A density of 6.37 g/cm³, within 0.01 g/cm³, was sought for ZnIn2SnO6 (P-6m2) by varying the pressure. All runs were performed with PBE in SIESTA 5.4.2. Runs are restricted to the settings 0, 1.5, 3 and 4.5 GPa.

A first run was made at 0 GPa and gave 6.30 g/cm³.

Because pressure raises the density, a value that is too low indicates on which side the next setting should lie. Accordingly, 1.5 GPa was tried, with a result of 6.37 g/cm³.

This result is within the tolerance, so the search was concluded.